Among 13 crystals that contain iridium, I looked for one with a mean nearest-neighbour distance of 2.07 Å (within 0.02 Å), calculating the candidates one after another with PBEsol in Quantum ESPRESSO.

The mean atomic mass is already known for every candidate and is listed below.

| candidate | structure | mean atomic mass (u) |
|---|---|---|
| Ir3Ru4 | P3m1 | 140.1 |
| PtIrSi2 | Pmc2_1 | 110.9 |
| AgIrRu2 | C2/m | 125.6 |
| Al3Ir | R-3m | 68.3 |
| LaScIr4 | F-43m | 158.8 |
| NiIr4Si10 | I4/m | 73.9 |
| IrRu | P-3m1 | 146.6 |
| LaIr3 | R-3m | 178.9 |
| LiIn2Ir | Heusler | 107.2 |
| Na4IrO4 | I4/m | 38.7 |
| Pt3Ir5Si4 | P3m1 | 138.2 |
| CaIr2As2 | I4/mmm | 114.9 |
| CoIr | R-3m | 125.6 |

Earlier results for crystals that contain iridium show that those with a higher mean atomic mass mostly have a larger mean nearest-neighbour distance, which helps guide the choice of the next candidate.

First up is Ir3Ru4, with a result of 2.63 Å.

The result is too high, so a crystal whose mean atomic mass is lower comes next. That is Na4IrO4 (38.7 u), which gives 2.08 Å.

This is the one we were after, which ends the search after two runs.